This search looks for the biaxial strain in the (001) plane that brings the strain normal to the plane of BaPb (Cmcm) to 0.46 % within 0.09 %, using MACE with MACE-MPA-0. Only the following settings are available for runs: -1.6, -0.8, +0.8 and +1.6 %.

We start at +0.8 % and get -0.43 %.

So far the value is too low, and a crystal that is stretched in a plane usually gets thinner across it. That points to -0.8 % as the next setting, and it gives 0.43 %. The result falls within the tolerance, which completes the search.